The in-plane stress of HfTiMo2Si8 (Pm) was to be brought to 1.97 GPa, within 0.40 GPa, by choosing the biaxial strain in the (100) plane. Each run used PBEsol in the unnamed code. Runs were possible only at -1.6, -0.8, +0.8 and +1.6 %.

Run 1 was made at -0.8 % and gave -1.97 GPa. The last value came out too low. As more stretching needs more tensile stress, the appropriate side was clear, and +1.6 % produced 3.80 GPa. A straight line through the last two runs reached the target at about +0.84 %. The nearest available setting, +0.8 %, gave 1.91 GPa. As this lay within the tolerance, the search stopped here, having used three runs.